The following question is considered: at which strain along [110] under uniaxial stress is a Fermi velocity of 7.96 ×10⁵ m/s obtained for Ir (fcc), within 0.01 ×10⁵ m/s? It is answered by calculations with PBEsol in VASP. The settings open to calculation are restricted to -0.8, 0, +0.8 and +1.6 %.

A first calculation is made at +0.8 %, giving 7.87 ×10⁵ m/s.

This falls short of the target, but one run alone does not reveal how the value responds to the setting. A second run at −0.8 % gives 7.96 ×10⁵ m/s. The deviation from the target of 7.96 ×10⁵ m/s is within the tolerance, so the search stops here, after two runs in all.